### Finding the strain along [1-100] under uniaxial stress that gives SnC (P6_3mc) a target mean nearest-neighbour distance

This page tracks a search for the strain along [1-100] under uniaxial stress that brings the mean nearest-neighbour distance of SnC (P6_3mc) to 2.171 Å within 0.002 Å, with each run done in UPET at the PET-OMat-S level. Only the settings -3, -1.5, 0, +1.5 and +3 % are available for runs, so the search is limited to these.

Starting from 0 %, the result is 2.199 Å.

Our current value is too high. Physics points the way here: stretching a crystal usually moves its atoms apart. Following that, we moved to -3 % and obtained 2.171 Å.

That is close enough to the target of 2.171 Å, and no further runs are needed.